Candidates among crystals of space group R3 that contain oxygen for a set elastic constant C33

The search covers 15 crystals of space group R3 that contain oxygen. The goal is an elastic constant C33 within 2.00 GPa of 232.03 GPa, computed with rigid-ion Morse in LAMMPS 22 Jul 2025 for one candidate after another. Known volumes per atom from earlier calculations, one per candidate:

| candidate | volume per atom (Å³) |
|---|---|
| MgZnSn2O6 | 11.335 |
| Mg2ZrTiO6 | 11.236 |
| MgTiZnSnO6 | 10.891 |
| SrTiFe2O6 | 11.390 |
| LiAlSn2O6 | 10.555 |
| BaTiFe2O6 | 11.870 |
| Mg2Zn2Ge3SnO12 | 10.200 |
| TiCoNiSnO6 | 10.921 |
| Ti2CoNiO6 | 10.494 |
| CrCuSn2O6 | 10.874 |
| MgZnGe2O6 | 9.826 |
| MgTi2CoO6 | 10.584 |
| MgZn5O6 | 11.700 |
| TiCo2SnO6 | 11.037 |
| Ti2ZnNiO6 | 10.376 |

In earlier results on crystals of space group R3 that contain oxygen, the elastic constant C33 was mostly lower for those with a larger volume per atom. This trend guides the choice. We begin with MgZn5O6. Its elastic constant C33 comes out as 166.43 GPa. To raise the value, the next choice has a smaller volume per atom: MgTi2CoO6, with 10.584 Å³, giving 261.69 GPa. A straight line through the last two results puts the target at a volume per atom of about 10.931 Å³. Of the remaining candidates, TiCoNiSnO6 comes nearest (10.921 Å³) and gives 244.10 GPa. Drawing a straight line through the last two points gives a volume per atom of about 11.152 Å³ for the target. Mg2ZrTiO6, with 11.236 Å³, is the nearest remaining candidate and gives 225.81 GPa. A straight line through the two latest results reaches the target at a volume per atom near 11.129 Å³. TiCo2SnO6 has the closest volume per atom of the remaining crystals, 11.037 Å³, and yields 230.03 GPa. That matches the target of 232.03 GPa, and the search among the crystals stops here.